For Mg2AsI (R3m), we want a uniaxial stress of 1.2 GPa (within 0.1 GPa) and ask which strain along [11-20] under uniaxial stress gives it. Calculations with MACE-MPA-0 in MACE 0.3.16 were used to find out. The runs were limited to -3, -1.5, +1.5 and +3 %, so no other settings were available to us.

At +1.5 %, the result is 0.6 GPa.
So far the value is too low. We know that more stretching needs more tensile stress, so the next step was +3 %, which gave 1.2 GPa.
This is close enough to 1.2 GPa, and we are done after two runs.